We seek the pressure at which BP (zinc blende) has a band gap of 1.28 eV, to within 0.01 eV, and determine it with r2SCAN calculations in the unnamed code. Only a discrete set of settings can be examined here, namely -2, -1, 0, 1.8, 3, 4.2, 7, 9, 15, 18, 30, 45, 50, 60, 75 and 100 GPa.

The first run, at 15 GPa, gives 1.30 eV.

This is too high, and a single run does not tell us in which direction to move, so a second run is made at -1 GPa. It gives 1.42 eV.

A linear estimate from the last two runs places the target near 17.7 GPa. We take the nearest available setting, 18 GPa, and obtain 1.28 eV.

The result meets the target of 1.28 eV within the tolerance, which ends the search after three runs.